The pressure that gives LiZnP (half-Heusler) a chosen band gap

For LiZnP (half-Heusler), the band gap depends on pressure. The aim is a value of 1.01 eV, within 0.01 eV. The calculations are done with PBEsol in Quantum ESPRESSO 7.5. The settings at which a calculation may be performed are restricted to 0, 3, 6 and 12 GPa.

The search begins at 0 GPa. There the value is 1.14 eV.

The first run used a setting at one end of the range. Its result was too high. Only settings on one side remain. The next run uses 6 GPa. It gives 1.01 eV. This result is within the tolerance. In total the search used two runs.